### Adjusting biaxial strain in its plane to reach a chosen mean nearest-neighbour distance in BiSbTe3 (single layer)

The task was to determine at which biaxial strain in its plane BiSbTe3 (single layer) has a mean nearest-neighbour distance of 3.0221 Å to within 0.0030 Å. I answered it with LDA runs in GPAW. I can only run calculations at the following settings: 0, +1.5, +3 and +6 %.

At 0 %, the first result was 3.0103 Å.

The last value was too low. Because stretching a crystal usually moves its atoms apart, I chose +1.5 % for the next run, and it gave 3.0239 Å.

The result lies within the tolerance of the target, so no further runs are needed.